The task is to find a crystal with a lattice parameter c of 8.399 Å among 10 crystals of space group I4/m that contain oxygen. A result within 0.020 Å counts. We run SevenNet-l3i5+D3(BJ) in SevenNet 0.13.0, one candidate at a time.

We already know the mean atomic mass for every candidate. Here it is:

```
candidate  mean atomic mass (u)
Sr2TaGaO6                 52.19
Sr2TiSnO6                 43.78
Ca2TaGaO6                 42.68
Sr2HfTiO6                 49.76
Sr2TiPbO6                 52.63
Sr2ZrHfO6                 54.09
Ba2ZrPbO6                 66.91
Ca2TiSnO6                 34.27
Sr2ZrSnO6                 48.12
Sr2ZrTiO6                 41.03
```

For crystals of space group I4/m that contain oxygen, past results show a trend. When the mean atomic mass is higher, the lattice parameter c is mostly larger as well. We let this guide the search.

Our first calculation is for Sr2TiPbO6. It gives 8.303 Å. With the result below the target, the search moved to Sr2ZrHfO6, whose mean atomic mass is higher at 54.09 u, and obtained 8.357 Å. Since the value is too low, a crystal with a higher mean atomic mass is chosen next. This is Ba2ZrPbO6, with 66.91 u, and it gives 8.589 Å. The search is over, and it found no match. Keep in mind what the rule told us. The wanted mean atomic mass lies between 54.09 u and 66.91 u. Every untried candidate falls outside this range. For reference, Sr2ZrHfO6 gave the closest result, 8.357 Å.